PBEsol+D3(BJ) calculations in GPAW are used to identify, among 16 sheets that contain bismuth, a crystal whose ionisation energy equals 4.96 eV within 0.10 eV. One candidate is calculated at a time. The crystal structures had been relaxed beforehand with PBE+D3(BJ). Values of the band gap from earlier calculations are given below for all candidates.

```
candidate                    form  band gap (eV)
Bi2Se2S       parallel, Se over S          0.526
BiClO                    2 layers          2.547
Bi2Te3                   2 layers          0.580
BiSb3Te6                 2 layers          0.385
Bi2Sb4Te6Se3             2 layers          0.462
BiSb3Te5Se               2 layers          0.383
BiI3                     4 layers          2.301
BiSbS3               single layer          0.713
Bi2BrClO2            single layer          2.393
LiBiBr4              single layer          2.442
Bi2Sb4Te3Se6         single layer          0.838
LiBiCl4                  3 layers          2.726
CaBiS2F                  2 layers          0.441
Bi2Sb2Te3S3              2 layers          0.456
Bi2TeSe2             single layer          1.134
BiSbTe3                  3 layers          0.362
```

Candidates are selected on the basis that, for sheets that contain bismuth, earlier results mostly link a larger band gap with a higher ionisation energy.

The search begins with BiSb3Te5Se, for which an ionisation energy of 4.67 eV is calculated. A larger band gap is sought next because the value is too low, and BiSbS3, with a band gap of 0.713 eV, gives 5.95 eV. A linear estimate from the last two results puts the target near a band gap of 0.458 eV. The nearest remaining candidate, Bi2Sb2Te3S3, with 0.456 eV, yields 5.12 eV. From a straight line through the two most recent results, a band gap of about 0.406 eV is expected to meet the target. BiSb3Te6 (0.385 eV) comes closest among those left and gives 4.80 eV. The value falls short of the target, so a candidate with a larger band gap is chosen. For CaBiS2F (0.441 eV), 4.98 eV is obtained. The target of 4.96 eV is thus met by this crystal, and no further candidates were examined.